Screening crystals that contain iron by net spin moment per atom

I look among 13 crystals that contain iron for one with a net spin moment per atom of 0.39 μB within 0.06 μB, calculating each candidate in turn with PBE in VASP 6.6.1. The table gives the density of states near the Fermi level of each candidate, taken from earlier calculations.

| candidate | structure | DOS within 0.2 eV of the Fermi level (states/eV per atom) |
|---|---|---|
| Fe3NiB4 | Cm | 0.63 |
| TiFe2Pd | P4mm | 0.82 |
| Fe3Ni3Pt | R3m | 0.97 |
| FeCoPt2 | Cmmm | 0.94 |
| Cr3Fe3Bi2 | P-6m2 | 0.94 |
| Fe2B | I4/mcm | 0.76 |
| Fe3GeSn | R3m | 0.55 |
| TaFeSn2O6 | P4/mmm | 0.30 |
| Fe4Pd | I4/mmm | 0.96 |
| Fe2P | P4/nmm | 0.94 |
| Zn4FeCu | P6/mmm | 0.52 |
| Fe3Sb | Cu3Au type | 0.87 |
| Mn3Fe3Sn2N2 | P-4m2 | 0.84 |

Among crystals that contain iron, those with a higher density of states near the Fermi level have mostly shown a larger net spin moment per atom in earlier results. I relied on this when selecting candidates. For FeCoPt2, the first candidate, I get 1.41 μB. Too high, so next comes Fe3GeSn with a lower density of states near the Fermi level of 0.55 states/eV per atom, giving 1.19 μB. To bring the value down, I pick TaFeSn2O6, with a lower density of states near the Fermi level (0.30 states/eV per atom), and get 0.40 μB. The target is met by TaFeSn2O6, at 0.40 μB, after three runs.